# Finding the strain along [001] under uniaxial stress that gives SrTiO3 (I4/mcm) the wanted maximum zone-centre phonon frequency without LO shift

This part looks for the strain along [001] under uniaxial stress that gives SrTiO3 (I4/mcm) a maximum zone-centre phonon frequency without LO shift of 801.57 cm⁻¹, within 1.00 cm⁻¹. All runs use PET-OMat-S in UPET. The workflow supports runs at -1, 0, +1 and +2 % and at no other settings.

The starting point is 0 %, with a result of 791.33 cm⁻¹. Too low so far. Since one run gives no direction, we add a run at -1 % and get 800.88 cm⁻¹. With that, the result is within the tolerance and the search is done.